Which of 11 films with (110) faces has an ionisation energy of 5.902 eV, within 0.090 eV? We calculate the ionisation energy one candidate at a time with PBEsol+D3(BJ) in GPAW. All crystal structures used here come from an earlier relaxation with PBE.

Earlier calculations give the band gap of each candidate, listed below.

```
candidate      crystal structure                     film  band gap (eV)
SiS2(110)                  I-42d                   10.0 Å           2.42
Cd5Te3S2(110)                  –   12 Å, S at the surface           0.81
Sn(110)                  diamond          7.0 Å, H-capped           0.74
LiCdAs(110)         half-Heusler                    4.5 Å           0.98
GaP(110)             zinc blende                    5.8 Å           0.48
ZnO(110)             zinc blende                    9.8 Å           1.09
GaN(110)             zinc blende                    9.6 Å           1.49
BaCaCl4(110)                   –  10 Å, Ca at the surface           4.34
BaPbCl4(110)                   –  10 Å, Pb at the surface           3.49
Hg3TeS2(110)                   –    7 Å, S at the surface           0.36
ZnSe(110)            zinc blende                   18.3 Å           1.43
```

For films with (110) faces, earlier results mostly pair a larger band gap with a higher ionisation energy. Candidates are picked with this in mind. A first run on Sn(110) yields 4.564 eV. The value lies below the target. Next is BaPbCl4(110), whose band gap of 3.49 eV is larger, and it gives 6.844 eV. A linear estimate based on the last two results gives a band gap of about 2.35 eV. Of the remaining crystals, SiS2(110) is closest at 2.42 eV, and its result is 6.752 eV. Above target, so we choose a smaller band gap. LiCdAs(110) (0.98 eV) gives 4.355 eV. The linear estimate from the last two results is a band gap of about 1.91 eV. GaN(110), with 1.49 eV, is nearest among those left and gives 5.870 eV. After five runs, GaN(110) gives 5.870 eV, which meets the target of 5.902 eV.